## Strain along [010] under uniaxial stress as a route to a target volume per atom in Co7Ru (Amm2)

At which strain along [010] under uniaxial stress does the volume per atom of Co7Ru (Amm2) reach 11.38 Å³, within 0.01 Å³? Calculations with PBE in VASP 6.6.1 answer this. The available settings are -1, 0, +1 and +2 %, and no others can be run.

Starting at 0 %, the calculation gives 11.25 Å³. So far the result is too low. It is known that stretching a crystal usually gives it more volume. This points to +2 % as the next setting, which gives 11.38 Å³. This is within the tolerance. The search is complete.